A minimum direct gap of 1.605 eV, within 0.200 eV, was sought among 11 crystals of four elements by calculating one candidate at a time with r2SCAN in the unnamed code.

The candidates are listed below together with their formation energy, as determined in earlier calculations.

| candidate | structure | formation energy (eV/atom) |
|---|---|---|
| ScGaCu2S4 | I-42m | −1.0450 |
| Ba3ZrHf2O9 | P4/mmm | −3.6357 |
| AlGa2In2Sb5 | I-4m2 | −0.2289 |
| SiGeSn2O8 | Cmm2 | −2.0284 |
| ScInSi2O7 | C2 | −2.9758 |
| Na2Ta2S3O3 | R3 | −1.8368 |
| Ba2ZrHfO6 | Fm-3m | −3.6272 |
| AlGa3InAs5 | R3m | −0.4571 |
| Al2SiGeO7 | Cm | −2.7704 |
| Zn2CdTe2Se | Cm | −0.6267 |
| LuScZr2O7 | Imma | −3.6283 |

In the search, use was made of the tendency, seen in earlier results for crystals of four elements, of a higher formation energy to go mostly with a smaller minimum direct gap. First, AlGa3InAs5 was calculated, yielding a minimum direct gap of 0.527 eV. Too low a result led to the choice of a crystal with a lower formation energy, namely ScGaCu2S4 (−1.0450 eV/atom), which yielded 1.385 eV. A crystal with a lower formation energy was needed after this low value, and Na2Ta2S3O3, at −1.8368 eV/atom, was calculated, giving 1.652 eV. The calculation for Na2Ta2S3O3 gave 1.652 eV, which satisfies the target of 1.605 eV, after three runs in total.